# Adjusting biaxial strain in the (0001) plane to reach a chosen minimum direct gap in InAlN2 (P3m1)

Goal for InAlN2 (P3m1): find the biaxial strain in the (0001) plane that gives a minimum direct gap of 0.910 eV, to within 0.006 eV. Runs are done in GPAW at the PBEsol level. We can set up runs at -1.6, -0.8, 0, +0.8 and +1.6 % and at no other setting.

At 0 % the result is 0.938 eV.

Too high so far, and one run does not show which way to go. A second run at −1.6 % gives 0.867 eV.

On a linear estimate the target lies at about −0.63 %. The closest setting that can be run is −0.8 %: 0.907 eV.

That is within the tolerance of the target, so the search stops here.